Which of the crystals that contain germanium has the transverse speed of sound we want

Which of these 10 crystals that contain germanium has a transverse speed of sound of 2.844 km/s, within 0.060 km/s? We'll check them one by one, using MACE-MPA-0 in MACE. What we know going in is the mean atomic mass of every candidate:

| candidate | mean atomic mass (u) |
|---|---|
| ZrPtGe2 (Pmma) | 107.89 |
| TiWSi2Ge2 (C2) | 72.19 |
| Pd3RuSi3Ge (R3) | 72.15 |
| GeC3O8 (C2) | 19.72 |
| Mg3Si2GeSb6 (P31m) | 77.69 |
| Co3NiGe2 (Pm) | 63.46 |
| Pd3Ir3Si2Ge (P-6) | 113.86 |
| Fe6Ge2C (P-62m) | 54.70 |
| TiWSi2Ge2 (P4mm) | 72.19 |
| HfNbGe2O8 (I-4m2) | 45.39 |

For crystals that contain germanium, a higher mean atomic mass mostly goes with a lower transverse speed of sound. That is what earlier results show. So it guides our choice.

We start with Pd3Ir3Si2Ge. Its transverse speed of sound comes out at 2.286 km/s. Too low. So next we want a lower mean atomic mass. That's Mg3Si2GeSb6, at 77.69 u. It gives 1.257 km/s. The rule of thumb didn't hold for Mg3Si2GeSb6. Its result is further from the target. The mean atomic mass alone doesn't decide it. We carry on. Since the value is too low, we choose GeC3O8, whose mean atomic mass is lower at 19.72 u. Its result is 4.382 km/s. Draw a straight line through the last two results. Target at a mean atomic mass of about 48.25 u. So we take HfNbGe2O8, whose mean atomic mass is 45.39 u. That gives 3.493 km/s. Put a straight line through the last two results. It puts the target at a mean atomic mass of about 64.13 u. Of those left, Co3NiGe2 comes closest, at 63.46 u. It gives 2.846 km/s. That is within the tolerance of the target. So we have found it, after five runs.